This section searches 13 crystals that contain ruthenium for one whose density of states near the Fermi level is 0.33 states/eV per atom, within 0.03 states/eV per atom. Each candidate is calculated in turn with WC in Quantum ESPRESSO 7.5. Before these calculations, the structures were relaxed with PBEsol.

For every candidate, the mean atomic mass is known in advance. The values are as follows.

| candidate | structure | mean atomic mass (u) |
|---|---|---|
| CoPtIrRu | P4mm | 136.83 |
| Co2NiRu | P4/mmm | 69.41 |
| Ru5Si3Ge2 | P2/m | 73.49 |
| TaAlNiRu | P4mm | 91.92 |
| NiRuSi4 | R-3m | 45.35 |
| CoPtRhRu | P4mm | 114.50 |
| V2RuBiO6 | R3 | 50.79 |
| Ru3Si2 | P-6m2 | 71.88 |
| Sr2RuO4 | I4/mmm | 48.62 |
| AlRuBi2O6 | C2/m | 64.20 |
| RhRu | R-3m | 101.99 |
| Fe2RuBiO6 | R3 | 51.77 |
| PtRu2 | P6_3/mmc | 132.41 |

In earlier results for crystals that contain ruthenium, a higher density of states near the Fermi level is mostly found together with a higher mean atomic mass. This helps in picking the next candidate.

The first result is that of TaAlNiRu: 0.84 states/eV per atom. With the value too high, a candidate with a lower mean atomic mass follows. V2RuBiO6, whose mean atomic mass is 50.79 u, gives 0.90 states/eV per atom. For V2RuBiO6, the value moved away from the target. The mean atomic mass is evidently not the only factor, and the search continues. With the value too high, a candidate with a lower mean atomic mass follows. NiRuSi4, whose mean atomic mass is 45.35 u, gives 0.35 states/eV per atom. The crystal therefore meets the condition, and no further candidates need to be checked.